Adjustment of the density of ZnPbTe2 (R-3m) through the pressure

The pressure at which the density of ZnPbTe2 (R-3m) reaches 8.366 g/cm³, within 0.030 g/cm³, is determined from calculations with LDA in SIESTA. Runs are possible at 0, 1, 2, 3 and 4 GPa only, and no other settings were considered.

The first calculation, at 4 GPa, gives 8.489 g/cm³.

It is known that pressure raises the density. With the value so far too high, 3 GPa was therefore calculated next, giving 8.372 g/cm³.

This result meets the target within the tolerance. The search was accordingly concluded, two runs having been made in all.